Which of 10 crystals that contain aluminium has a longitudinal speed of sound of 5.48 km/s, within 0.08 km/s? To find out, the longitudinal speed of sound was calculated for one candidate after another with r2SCAN in VASP. The table below gives the mean atomic mass of every candidate, which was known beforehand.

| candidate | structure | mean atomic mass (u) |
|---|---|---|
| Al4As3P | Amm2 | 45 |
| Al3GaSb2As2 | Cmm2 | 68 |
| AlB2As3 | P3m1 | 46 |
| MgAl4PbO8 | F-43m | 33 |
| NbAl6W | Cmmm | 55 |
| Al4GaSb2As3 | I-4m2 | 65 |
| ZrAl | P4/mmm | 59 |
| AlGa2Sb3 | I-4m2 | 89 |
| AlIn3SbP3 | Amm2 | 73 |
| Al2SbAs | P-4m2 | 63 |

The choice of candidates was guided by earlier results for crystals that contain aluminium, in which a higher mean atomic mass is mostly accompanied by a lower longitudinal speed of sound.

I began with ZrAl, which gives 6.10 km/s. The value is above the target, so the next candidate has a higher mean atomic mass. This is Al3GaSb2As2 (68 u), which gives 5.15 km/s. Based on a straight line through the last two results, the mean atomic mass needed is about 65 u. The closest remaining candidate is Al4GaSb2As3 (65 u), giving 5.31 km/s. Since the result is too low, I moved to Al2SbAs, whose mean atomic mass is lower at 63 u, and this gives 5.37 km/s. The closest result obtained was 5.37 km/s, for Al2SbAs. According to the trend in the results and the guiding rule, a mean atomic mass between 59 u and 63 u would be needed, but no candidate left to try had a value in that range, and so the search was brought to an end at this point.